ThGeSe (I4/mmm): finding the right strain along [100] under uniaxial stress for a target density

This search looks for the strain along [100] under uniaxial stress that brings the density of ThGeSe (I4/mmm) to 8.817 g/cm³ (tolerance 0.010 g/cm³). Calculations use PET-OMat-S in UPET. The available settings are limited to -2.4, -1.2, 0, +1.2 and +2.4 %, and the answer must be sought among these.

First run at 0 %: 8.710 g/cm³. -1.2 % is the next setting to try, since the current value is too low and stretching a crystal usually lowers its density. It comes out at 8.764 g/cm³. The linear estimate says about -2.4 %. We ran the nearest available setting, -2.4 %, and got 8.815 g/cm³. Close enough to 8.817 g/cm³, so we're done.

All runs so far, in the order we ran them:

```
strain (%)	density (g/cm³)
0	8.710
-1.2	8.764
-2.4	8.815
```